# Finding the pressure at which CrInFeCu (P4mm) reaches a target lattice parameter a

Calculations with SevenNet-l3i5 in SevenNet are used to determine the pressure at which the lattice parameter a of CrInFeCu (P4mm) equals 3.166 Å, within a tolerance of 0.004 Å. The setup permits calculations at 0, 2, 4 and 8 GPa, and no other values can be chosen.

The first run, at 0 GPa, gives 3.188 Å. The value obtained so far is too high. Since pressure usually shortens the lattice parameters, the next run uses 2 GPa, which gives 3.168 Å. This agrees with the target of 3.166 Å within the tolerance, which concludes the search after two runs.